### GaAl3N4 (Pm): the biaxial strain in the (001) plane needed for a wanted band gap

Question: what biaxial strain in the (001) plane gives GaAl3N4 (Pm) a band gap of 3.146 eV, within 0.020 eV? The runs below use PBEsol as implemented in VASP 6.6.1. I can run calculations only at the following settings: 0, +0.75, +1.5 and +2.25 %.

Starting at +1.5 %, I get 3.287 eV. Too high so far. I probe +0.75 % to see which way the value moves, and obtain 3.423 eV. From a straight line through the last two points, the target lies at roughly +2.28 %. I use +2.25 % and get 3.141 eV. The value is close enough to 3.146 eV, so I end the search after three runs.